Screening crystals of space group Pm by volume per atom

Question: which of 15 crystals of space group Pm has a volume per atom of 8.979 Å³, within 0.800 Å³? The volume per atom is calculated one candidate at a time with PET-OMAD-S in UPET. Already available for all candidates is the mean atomic mass:

```
candidate,mean atomic mass (u)
In4Sb2AsP,101
Ga4AsPN2,52
Al3InSb3As,79
Ag6AsPS8,63
Al2GaBN4,24
HfGe5N8,47
Hf2GeN4,69
AlGaIn2Sb4,102
Sc4GaInN6,37
TiPd2PtSi4,71
Al4Ga3In3Sb10,94
ZrTiPd2Si4,58
Nb2PtIrMo4,120
Zr3HfSi3Ge,76
Mg3CdTe4,87
```

Among crystals of space group Pm, a higher mean atomic mass has mostly gone with a larger volume per atom in earlier results. The search uses this to pick candidates.

1. Sc4GaInN6 is calculated first and gives 11.119 Å³.
2. The result is too high. Moving to a lower mean atomic mass, Al2GaBN4 at 24 u gives 9.483 Å³.

This crystal matches the target within the tolerance, which ends the search after two runs.